Out of 10 films with (110) faces, I wanted one whose surface energy came to 0.98 J/m² within 0.06 J/m². I ran PET-MAD-S 1.6 calculations in UPET 0.3.1, one candidate after another. I started from the mean nearest-neighbour distance values that earlier calculations had produced for the candidates:

```
candidate       crystal structure    film  mean nearest-neighbour distance (Å)
SnS2(110)                   I-42d  11.7 Å                                 2.36
TiTa2W2C5(110)             I4/mmm   8.8 Å                                 2.10
NiCuAgSn(110)               F-43m   6.6 Å                                 2.62
NbAlRu2(110)               P4/mmm   8.8 Å                                 2.60
MgIn(110)                  P4/mmm   4.6 Å                                 3.15
MgAu(110)               CsCl type  18.7 Å                                 2.82
HfTaC2(110)                P4/mmm   9.1 Å                                 2.20
TiTaC2(110)                P4/mmm  10.9 Å                                 2.14
GaSnTe2(110)               P4/mmm  15.2 Å                                 2.97
CsKF2(110)                 P4/mmm   5.8 Å                                 2.70
```

In earlier results for films with (110) faces, the surface energy was mostly lower when the mean nearest-neighbour distance was larger, which I used to pick the next candidate. I started with MgIn(110), which gave 0.62 J/m². Too low, so I moved to a smaller mean nearest-neighbour distance and tried GaSnTe2(110), whose mean nearest-neighbour distance is 2.97 Å. The result was 0.23 J/m². The step to GaSnTe2(110) led away from the target, against expectation, so the mean nearest-neighbour distance did not tell the whole story. The search continued. Since the value was too low, I went for NbAlRu2(110), with a smaller mean nearest-neighbour distance of 2.60 Å. It came out at 2.55 J/m². A straight line through the last two results put the target at a mean nearest-neighbour distance of about 2.85 Å. Of the crystals left, MgAu(110) came nearest (2.82 Å), and it gave 0.99 J/m². Since that was close enough to 0.98 J/m², this crystal was the one sought.